This page records a search for the share of Ga replaced by Al that brings the band gap of GaInSeS (P3m1) to 1.031 eV (tolerance 0.030 eV), using PBE+D3(BJ) as implemented in the unnamed plane-wave code. Only the following settings can be computed: 0, 33.3, 66.7, 83.3 and 100 %.

The first run, at 100 %, gives 1.233 eV.

With the first run at the outermost setting and its value too high, only settings on the opposite side are left to consider. The next run, at 66.7 %, gives 1.043 eV.

As this lies within the tolerance around the target value, 1.031 eV, the search stops here after two runs.